The goal is a minimum direct gap of 3.06 eV, within 0.09 eV. There are 10 crystals of four elements to choose from, and each is calculated with WC in GPAW only when needed. Structures were not relaxed with the method used here but earlier, with r2SCAN.

Each candidate's mean atomic mass is given below. It does not need to be calculated:

```
candidate	structure	mean atomic mass (u)
ZnSnPbSe4	I-4	101
NaLiNb2O6	R3	31
ZrHf2TiO8	Cmmm	52
Cd2Pb2Te3Se	P3m1	138
NaNb2AgO6	R3	41
Sr2NbBiO6	Amm2	57
Cd6HgTe6Se	Cm	123
ScGe3H3O6	R3m	28
Ba2ZrTiO6	Fm-3m	51
Zn4Si3GeN8	P1	33
```

Earlier results for crystals of four elements show that those with a higher mean atomic mass mostly have a smaller minimum direct gap, and this guides the choice.

Starting with Cd6HgTe6Se, the result is 0.23 eV.

The result is too low, so the search moves to a lower mean atomic mass. For NaLiNb2O6, with 31 u, the value is 3.32 eV.

The last two results, joined by a straight line, point to a mean atomic mass of about 39 u. Of those left, NaNb2AgO6 with 41 u is nearest. It yields 2.19 eV.

From a linear estimate based on the last two results, the target lies near a mean atomic mass of 33 u. We take Zn4Si3GeN8 (33 u) and get 3.12 eV.

Since the result lies within the tolerance, the search is over and this crystal is the one sought.